In this exercise, the share of C replaced by Ge is varied until the Debye temperature of SiC (zinc blende) lies within 30 K of 1091 K. The Debye temperature is calculated with PET-OMAD-S in UPET 0.3.1. You may choose from 0, 25, 75 and 100 %, and no other settings are possible.

The search begins at 100 %, which gives 409 K. Since the starting setting was an extreme one and its result came out too low, the search can only move in one direction. Trying 25 % gives 761 K. Since the last step did not go far enough, we continue to 0 % and get 1103 K. The target of 1091 K is now met within the tolerance, and the search is complete.